Setting the mean nearest-neighbour distance of ScGe2SbS5 (single layer) by biaxial strain in its plane

At what biaxial strain in its plane does the mean nearest-neighbour distance of ScGe2SbS5 (single layer) reach 2.6209 Å, within 0.0020 Å? Calculations with PET-MAD-S 1.6 in UPET answer this. The choice of setting is limited to -2, -1, 0, +1 and +2 %.

The first setting tried is 0 %. It yields 2.6396 Å. So far the result is too high. We know that stretching a crystal usually moves its atoms apart. That points to -2 %, which gives 2.6208 Å. Close enough to the target of 2.6209 Å. The search ends after two runs.